Dependence of the in-plane stress of ZrTa4C5 (R-3m) on biaxial strain in the (0001) plane

The target is an in-plane stress of -19.451 GPa for ZrTa4C5 (R-3m), within 2.000 GPa. The corresponding biaxial strain in the (0001) plane is located by a sequence of PBEsol calculations in Quantum ESPRESSO 7.5. Only the settings -3, -1.5, +1.5 and +3 % are accessible to the calculations.

The first run, at +3 %, gives 16.840 GPa. The current value is too high. It is known that more stretching needs more tensile stress. The search therefore moves to +1.5 %, which yields 8.712 GPa. The straight line through the two most recent results meets the target at roughly -3.7 %. At -3 %, the nearest setting that can be used, the calculation gives -20.110 GPa. This value meets the target of -19.451 GPa within the tolerance, and no further run is needed.